Finding the pressure at which FeGe2 (I4/mcm) reaches the wanted mean nearest-neighbour distance

This report tracks a search for the pressure that brings the mean nearest-neighbour distance of FeGe2 (I4/mcm) to 2.443 Å within 0.004 Å, using PBEsol in GPAW. Runs are possible only at 0, 5, 10 and 20 GPa.

At 0 GPa, the first run gives 2.491 Å. It is known that pressure usually brings the atoms closer together. With the value too high, the next setting is 5 GPa, and it gives 2.466 Å.

The last two runs, joined by a straight line, point to about 9.6 GPa. The nearest setting available is 10 GPa, which gives 2.445 Å. With 2.445 Å at 10 GPa, the target is met after three runs.